At what pressure does the Poisson's ratio of ZnSe (zinc blende) reach 0.307, within 0.002? Calculations with PBE in VASP answer this. The available settings are 0, 1, 2 and 3 GPa. No others can be computed.

We start at 3 GPa and get 0.329. The value from the first run is too high. That run used an extreme setting, so every remaining setting lies on one side. We try 1 GPa next and get 0.307. Close enough to the target of 0.307. The search ends after two runs.